Aim: find the strain along [0001] under uniaxial stress at which ZnGeN2 (R3m) has a volume per atom of 11.99 Å³ (tolerance 0.01 Å³). Method: MACE-MPA-0+D3(BJ), run in MACE 0.3.16. Calculations are limited to the settings -2, -1, 0, +1 and +2 %.

First run at 0 %: 11.85 Å³. +1 % next, because the value is too low and stretching a crystal usually gives it more volume. Result: 11.92 Å³. From a linear estimate the target lies at about +2.0 %. The run at +2 %, as near as is available, gives 11.99 Å³. Inside the tolerance, so search finished. Total: three runs.